The task here is to find the pressure that brings the volume per atom of Mg5ZnO6 (Cmmm) to 9.20 Å³, with a tolerance of 0.02 Å³. The answer comes from calculations with rigid-ion Morse using LAMMPS 22 Jul 2025. Calculations are available only at the following settings: 0, 2.5, 5 and 7.5 GPa.

At 7.5 GPa, the first calculation gives 9.08 Å³.

The value so far is too low. Since pressure lowers the volume per atom, the next setting should lie on the side this indicates, so we try 5 GPa. It gives 9.19 Å³.

This is within the tolerance of the target, so the search ends here.